Sought: a crystal among 9 crystals that contain nitrogen whose density is 4.7 g/cm³, within 0.1 g/cm³. The density is obtained with MACE-MPA-0+D3(BJ) in MACE 0.3.16, for one candidate at a time. The following table gives the known mean atomic mass of each candidate.

| candidate | mean atomic mass (u) |
|---|---|
| ScAl2Ga3N6 (P31m) | 32.68 |
| YScInN3 (P-3m1) | 48.45 |
| InAlN2 (I-42d) | 42.45 |
| BiAsN2F2 (C2/c) | 58.32 |
| YSc4In2N7 (Cm) | 42.60 |
| Ga3BN4 (P-43m) | 34.50 |
| ScAlN2 (Pmn2_1) | 24.99 |
| ScGaN2 (Cm) | 35.67 |
| P3N5 (Imm2) | 20.37 |

In the earlier results for crystals that contain nitrogen, the density was mostly higher for crystals whose mean atomic mass is higher. This trend guided the order in which candidates were examined. P3N5 is calculated first. A density of 3.7 g/cm³ is obtained. A crystal with a higher mean atomic mass is required, as the last value is too low. ScAl2Ga3N6, whose mean atomic mass is 32.68 u, yields 4.7 g/cm³. The target 4.7 g/cm³ is thereby met, so this crystal was taken as the one looked for.